The question was which of 10 films that contain iron had a density of states near the Fermi level of 0.793 states/eV per atom, within 0.020 states/eV per atom. The density of states near the Fermi level was calculated for one candidate at a time with PBEsol in VASP 6.6.1.

The following table lists the mean nearest-neighbour distance of every candidate, as obtained in earlier calculations.

| candidate | crystal structure | film | mean nearest-neighbour distance (Å) |
|---|---|---|---|
| FeB4(001) | Pnnm | 7.5 Å | 1.73 |
| FeNi4(100) | C2/m | 7.1 Å | 2.40 |
| FeNi2Pd2Pt(100) | C2 | 4.3 Å | 2.49 |
| Fe2Si(001) | I4/mmm | 8.8 Å | 2.36 |
| Fe2Ni(110) | I4/mmm | 5.2 Å | 2.42 |
| FeCo(010) | Cmmm | 10.0 Å | 2.38 |
| AlFeCo2(110) | – | 8 Å, Al at the surface | 2.37 |
| FeCo2Ge(110) | Heusler | 4.0 Å | 2.35 |
| Fe4Ni(010) | Fmmm | 7.8 Å | 2.40 |
| FeNiPt(11-20) | P3m1 | 5.3 Å | 2.41 |

For films that contain iron, earlier results indicated that the density of states near the Fermi level was mostly higher where the mean nearest-neighbour distance was larger. This rule guided the search.

The search began with Fe4Ni(010), which gave 1.060 states/eV per atom. Too high. The search moved to a smaller mean nearest-neighbour distance and chose FeCo2Ge(110), at 2.35 Å, which gave 0.882 states/eV per atom. To bring the value down, FeB4(001) was calculated next, its mean nearest-neighbour distance being 1.73 Å and thus smaller. The result was 0.278 states/eV per atom. After three runs, the search ended without a match. The results so far and the rule that guided the search placed the mean nearest-neighbour distance of the wanted crystal between 1.73 Å and 2.35 Å, but none of the untried candidates fell in that range. The closest result was that of FeCo2Ge(110), at 0.882 states/eV per atom.